I want to find the pressure at which Al2BN3 (P3m1) has a lattice parameter a of 2.9133 Å, to within 0.0030 Å. The runs use PBEsol in VASP 6.6.1. For reference, the settings that can be run are 0, 3, 6, 9 and 12 GPa. Values in between cannot be computed directly.

First run: at 9 GPa, the value is 2.9007 Å. So far the result is too low. It is known that pressure usually shortens the lattice parameters. That points to 6 GPa as the next setting, and it gives 2.9130 Å. The target of 2.9133 Å is now met within the tolerance, so the search ends after two runs.